## Finding the pressure that gives Zr2TiVSi4 (Pmm2) the lattice parameter c we want

I searched for the pressure at which the lattice parameter c of Zr2TiVSi4 (Pmm2) is 4.7289 Å, give or take 0.0080 Å, using r2SCAN in VASP. Keep in mind that the calculations can only be done at 0, 3, 6, 9 and 12 GPa.

I started at 0 GPa, which gave 4.8377 Å. With the current value too high, and given that pressure usually shortens the lattice parameters, the sensible next step was 3 GPa. It produced 4.7895 Å. A straight line through the last two runs reaches the target at about 6.8 GPa. The nearest setting available is 6 GPa, which gave 4.7453 Å. Since the last step moved toward the target without reaching it, I continued to 9 GPa and got 4.7042 Å. Neither of the adjacent settings 6 GPa and 9 GPa gets within the tolerance, although 4.7289 Å lies between what they give. The best of them is 6 GPa, with 4.7453 Å. By linear interpolation the target would be reached at about 7.2 GPa, which is not one of the available settings.